We seek the pressure that brings the mean nearest-neighbour distance of SnPbSeS (P-6m2) to 2.667 Å, within 0.001 Å, using r2SCAN+rVV10 calculations in VASP 6.6.1. Runs can be made only at 0, 0.5, 1 and 2 GPa.

Run 1 (0 GPa): 2.691 Å. The value is too high. Given that pressure usually brings the atoms closer together, the appropriate next setting is 1 GPa. The run with 1 GPa gives 2.678 Å. A straight line through the last two runs reaches the target at about 1.85 GPa. The nearest available setting is 2 GPa, which gives 2.667 Å. 2.667 Å at 2 GPa is within the tolerance. Search finished after three runs.